Using LDA in GPAW, candidates from 14 crystals that contain rubidium are calculated in turn to find a band gap of 4.87 eV, within 0.20 eV. Structures were relaxed beforehand with PBEsol. The table gives the mean atomic mass of each candidate, known in advance.

```
candidate             structure  mean atomic mass (u)
RbPbBr3        cubic perovskite                   106
Rb2CdSe2O6                 R-3m                    49
CsRbIn2BrCl5               Imm2                    71
RbMg4ScAs4                 P2/m                    53
RbBrO3                      R3m                    43
RbZnH2I3O                    Cc                    69
CsRbW4O12                 F-43m                    64
CsRbMg2F6                P4/mmm                    38
Rb2K2ZnP2                   R3m                    54
RbK5Cl6                    C2/m                    41
RbYTeO                     Pmm2                    79
RbNaMgF4                 P4/mmm                    30
RbGaO2                    Fd-3m                    47
Rb2ZnCdH4I6O2                P1                    72
```

Guide for the choice: in earlier results for crystals that contain rubidium, mean atomic mass and band gap mostly move in opposite directions, a higher mean atomic mass with a smaller band gap.

1. The search begins with Rb2CdSe2O6, whose band gap is 3.70 eV.
2. To raise the result, the next crystal has a lower mean atomic mass: CsRbMg2F6, at 38 u. Its calculation gives 6.86 eV.
3. Since the value is too high, RbGaO2 is tried next for its higher mean atomic mass of 47 u. It gives 2.47 eV.
4. That is below the target, so the next candidate should have a lower mean atomic mass: RbK5Cl6, whose mean atomic mass is 41 u. It gives 4.77 eV.

That matches the target of 4.87 eV within the tolerance. Search done after four runs.